This section records a search among 12 crystals of space group P6_222 for one with a maximum zone-centre phonon frequency without LO shift of 167.93 cm⁻¹, within 30.00 cm⁻¹. Each candidate was calculated in turn with MACE-MPA-0 in MACE 0.3.16.

The table below gives the known mean atomic mass of every candidate.

| candidate | mean atomic mass (u) |
|---|---|
| WSn2 | 140.4 |
| WPb2 | 199.4 |
| SiO2 | 20.0 |
| CaTeO4 | 38.6 |
| LaAl2C | 51.2 |
| Mg2Co | 35.8 |
| Mg2Pd | 51.7 |
| LaAl2P | 56.0 |
| MoPb2 | 170.1 |
| GeO2 | 34.9 |
| CaSeO4 | 30.5 |
| VGa2 | 63.5 |

I relied on a trend seen in earlier results for crystals of space group P6_222: where the mean atomic mass is higher, the maximum zone-centre phonon frequency without LO shift mostly falls.

1. A first run for CaSeO4 gives 849.18 cm⁻¹.
2. That is too high, so I turned next to a crystal with a higher mean atomic mass: WSn2, whose mean atomic mass is 140.4 u. It gives 154.13 cm⁻¹.

This crystal is the one I was looking for.